**Matching a required minimum direct gap within a set of crystals of space group Cm**

The objective was a minimum direct gap of 2.91 eV, within 0.06 eV, from one of 12 crystals of space group Cm. Candidates were calculated one after another in GPAW with PBEsol+D3(BJ). The crystal structures had been relaxed with r2SCAN beforehand. The mean atomic mass of each candidate was already known and is listed below.

```
candidate,mean atomic mass (u)
Zn2CdTe2Se,96.2
Mg2GePbO4,49.1
Al2Ga2InSb5,91.7
Cd2Bi2S4IBr,97.8
GaInAsP,72.6
AlGaAsP,50.7
Mg2CdGeO4,37.2
Mg3SeS2,36.0
Mg2Zn4Te3S3,65.8
Cu2HgSiTeSeS2,78.3
BaSrHN,60.0
Al2Ga2InAs5,68.3
```

The choice was guided by earlier results for crystals of space group Cm, among which a higher mean atomic mass mostly went with a smaller minimum direct gap.

The initial candidate, Al2Ga2InSb5, yielded a minimum direct gap of 0.37 eV. To bring the value up, a lower mean atomic mass was needed. Mg3SeS2, at 36.0 u, was calculated and returned 2.88 eV. This crystal satisfied the criterion, and the search was closed.